We calculate the transverse strain of Fe2NiRh (P4/mmm) with PBE in VASP at several values of the strain along [001] under uniaxial stress, and stop when it reaches 0.288 % within 0.050 %. We restrict the search to -1.5, -0.75, +0.75 and +1.5 %, since the setup allows runs at these settings only.

The first result is -0.540 %, at +1.5 %. The last run leaves the value too low. It is known that a crystal that is stretched in one direction usually shrinks across it. Accordingly, the next run takes -0.75 %, giving 0.267 %. This is within the tolerance, so the search ends.